The question in this section is which of 9 cadmium-doped crystals has a substitution energy of 0.17 eV, to within 0.03 eV. The substitution energy was calculated one candidate at a time with PET-MAD-S 1.6 in UPET 0.3.1. Earlier calculations give the change in volume per atom for every candidate, as shown in the following table.

```
candidate,crystal structure,defect,change in volume (%)
PtN2,Pa-3,"Cd-doped, cell of 48 atoms",1.4
In3Au2Sn,R3m,"Cd-doped, cell of 24 atoms",-0.9
Sc2AlSi2,P4/mbm,"Cd-doped, cell of 30 atoms",1.0
SrAg4BiSb,R3m,"Cd-doped, cell of 28 atoms",0.8
In7Pd3,Im-3m,"Cd-doped, cell of 40 atoms",-0.1
Cu2SnBi,P-6m2,"Cd-doped, cell of 32 atoms",-0.4
Ni3Pb2S2,R-3m,"Cd-doped, cell of 28 atoms",-1.7
NiSi2,fluorite,"Cd-doped, cell of 48 atoms",1.2
Al2InP3,P3m1,"Cd-doped, −2.4% biaxial strain in the (0001) plane, cell of 24 atoms",0.2
```

For cadmium-doped crystals, earlier results suggest that a larger change in volume per atom usually goes with a higher substitution energy. This trend helped to decide which candidate to try next.

1. The first candidate is Cd-doped Al2InP3, and its substitution energy comes out as 0.78 eV.
2. Since the result is too high, I moved to Cd-doped Cu2SnBi, whose change in volume per atom is smaller at -0.4 %, and this gives 0.18 eV.

This is within the tolerance, so this crystal is the one that was being looked for.